At what pressure does the Debye temperature of AlCo (CsCl type) reach 664.4 K, within 3.0 K? Calculations with PBEsol in VASP answer this. The choice of setting is limited to 0, 3, 6, 9 and 12 GPa.

At 12 GPa, the result is 690.0 K.

The result is too high, and the first run sat at the edge of the range. So only one direction is left. Running 6 GPa gives 665.3 K.

Close enough to the target of 664.4 K. The search ends after two runs.